At which biaxial strain in the (001) plane does the density of KNiF3 (cubic perovskite) reach 3.795 g/cm³, within 0.008 g/cm³? This is determined by calculations with MACE-MPA-0 in MACE. No settings other than -0.75, 0, +0.75 and +1.5 % were considered in the calculations.

First, a run at 0 % is performed, giving 3.813 g/cm³. The next run used +1.5 %, which gave 3.737 g/cm³. This setting was chosen on the side indicated by physics, since stretching a crystal usually lowers its density and the preceding value was too high.

The results at 0 % and +1.5 % bracket the target. A run at +0.75 %, in between, gives 3.775 g/cm³. No setting met the tolerance. The target 3.795 g/cm³ lies between the results for the neighbouring settings 0 % and +0.75 %, but neither result falls within the tolerance. The closest result, 3.813 g/cm³, was obtained with 0 %. A linear interpolation between the two results reaches the target at about +0.36 %.

The following table lists every run described above, in the order of execution.

| strain (%) | density (g/cm³) |
|---|---|
| 0 | 3.813 |
| 1.5 | 3.737 |
| 0.75 | 3.775 |